The aim is to identify which of 10 crystals of space group Cm that contain arsenic has a Grüneisen parameter of 1.32, within 0.03. The Grüneisen parameter is calculated for one candidate at a time, using PET-OMAD-S in UPET.

The following table gives the bulk modulus of each candidate, taken from previous calculations.

| candidate | bulk modulus (GPa) |
|---|---|
| Ga3SbAsP | 61 |
| Ba2Mg4BiAs3 | 42 |
| Mg6SbAs3 | 49 |
| Ba2Mg4Sb3As | 39 |
| B6Sb5As | 105 |
| Al3SbAsP | 65 |
| B3SbAsP | 135 |
| Ba2Mg4Bi3As | 36 |
| In3SbAsP | 52 |
| NbAsP | 135 |

Among crystals of space group Cm that contain arsenic, a higher bulk modulus has mostly been found together with a smaller Grüneisen parameter in earlier results, and the search is directed accordingly.

The first candidate is Al3SbAsP, whose Grüneisen parameter comes out as 0.42.

This is too low, so a crystal with a lower bulk modulus is chosen next: Ba2Mg4Bi3As, with a bulk modulus of 36 GPa. It gives 1.32.

With this result the search is complete after two runs. The crystal matches 1.32 within the tolerance.